## A target band gap among crystals that contain indium

Which of 14 crystals that contain indium has a band gap of 1.47 eV, within 0.10 eV? We compute the band gap one candidate at a time with HSEsol in the unnamed code. Prior to these runs, each structure was relaxed with PBE.

Listed below is the mean atomic mass of each candidate, already known:

```
candidate,mean atomic mass (u)
Sc3InN4 (P-6m2),38
MgIn2O4 (spinel),45
Al2In6SbN7 (Cm),60
Sc3GaIn2N6 (C2/m),43
GaIn2N3 (Cm),57
AlIn2N3 (Cmc2_1),50
GaInCdSe4 (I-4),88
Al5Ga4In3As12 (P1),69
ScInCu2O4 (P-3m1),44
InMo3Te3 (P6_3/m),112
In2Ni3S2 (R-3m),67
YSc2In2N5 (Immm),48
AlInO3 (R3m),38
GaInO3 (Cm),47
```

Following earlier results for crystals that contain indium, in which a higher mean atomic mass mostly came with a smaller band gap, the choice is made accordingly.

For ScInCu2O4, the first candidate, the result is 1.85 eV.

Above the target, hence AlIn2N3 next, whose mean atomic mass of 50 u is higher. Result: 1.47 eV.

That matches 1.47 eV within tolerance, and this crystal is the one looked for, found after two runs.